ZnS (wurtzite): finding the biaxial strain in the plane normal to [001] that gives the wanted volume per atom

We calculate the volume per atom of ZnS (wurtzite) with r2SCAN in the unnamed code at several values of the biaxial strain in the plane normal to [001], and stop when it reaches 19.34 Å³ within 0.07 Å³. At present the workflow accepts just the settings -2.15, -1.02, 0, +0.45, +0.59 and +3.15 %.

We begin with a run at 0 %, which gives 19.60 Å³.

The last run leaves the value too high. It is known that stretching a crystal usually gives it more volume. Accordingly, the next run takes -2.15 %, giving 19.01 Å³.

The last two runs define a straight line that meets the target at roughly -0.95 %. We take -1.02 %, the nearest available setting, and obtain 19.32 Å³.

The result matches 19.34 Å³ within the tolerance, and the search stops after three runs.